Using GPAW with PBE, we go through 10 crystals of space group Fmm2 that contain bromine, one at a time, to find a density of 5.15 g/cm³ within 0.06 g/cm³. Here are the candidates together with their known mean atomic mass.

| candidate | mean atomic mass (u) |
|---|---|
| K2Au2I3Br3 | 109.25 |
| Cs2Au2IBr5 | 118.62 |
| Cs2Au2I5Br | 137.42 |
| K2WBr3Cl3 | 67.57 |
| Na2SnI3Br3 | 87.23 |
| Cs2Ag2IBr5 | 100.80 |
| Cs2Au2Br3Cl3 | 100.58 |
| K2SnI3Br3 | 90.81 |
| Cs2Au2I3Br3 | 128.02 |
| Cs2Cu2IBr5 | 91.93 |

Earlier results give us a hint for crystals of space group Fmm2 that contain bromine. Those whose mean atomic mass is higher mostly have a density that is higher, so we pick candidates with that in mind.

We start with K2SnI3Br3, whose density comes out as 3.72 g/cm³.

We need to go up, so we try a higher mean atomic mass: Cs2Au2I5Br at 137.42 u, which gives 5.22 g/cm³.

Drawing a straight line through the two latest results suggests a mean atomic mass of about 135.24 u. The closest remaining candidate is Cs2Au2I3Br3 (128.02 u), which gives 5.17 g/cm³.

That meets the target of 5.15 g/cm³, and this crystal is the one we were after.